Target: a lattice parameter b of 3.7353 Å for ZrGe2 (Cmcm), within 0.0060 Å. The setting to vary is the share of Ge replaced by Si. All runs use PW91 in SIESTA. Settings are fixed in advance. They are 0, 25, 62.5, 75 and 100 %, and runs are possible at these only.

At 75 %, the first calculation gives 3.7196 Å. The value is below the target. One run does not show which way to go. So a second run is made at 25 %, giving 3.7880 Å. The last two runs suggest, on a straight line, a setting of about 64 %. The nearest available one is 62.5 %. At 62.5 %, the value is 3.7355 Å. This is within the tolerance. The search ends.